Which of the crystals with the cubic perovskite structure has the elastic constant C11 I am after

Using SevenNet-l3i5 in SevenNet, I compute the elastic constant C11 of one candidate after another among 15 crystals with the cubic perovskite structure until one is at 335.14 GPa to within 10.00 GPa. I collected the formation energy of the candidates from earlier calculations:

```
candidate,formation energy (eV/atom)
RbPbI3,-1.06
BaSiO3,-2.43
BaSnO3,-2.18
KHgCl3,-1.14
ScInO3,-1.80
YAlO3,-3.19
CaFeH3,-0.30
AlInO3,-1.85
LaNbO3,-2.65
SrNbO3,-2.76
BaGeO3,-2.07
ScAlO3,-2.83
CsHgF3,-2.04
PbTiO3,-2.29
CaTaO3,-2.76
```

I go by a trend among crystals with the cubic perovskite structure: a higher formation energy usually comes with a lower elastic constant C11.

Starting with KHgCl3, I get an elastic constant C11 of 44.79 GPa.

The result is below the target, so I picked YAlO3, with a lower formation energy of -3.19 eV/atom. Result: 336.07 GPa.

The result for YAlO3, 336.07 GPa, is close enough to 335.14 GPa. That took two runs.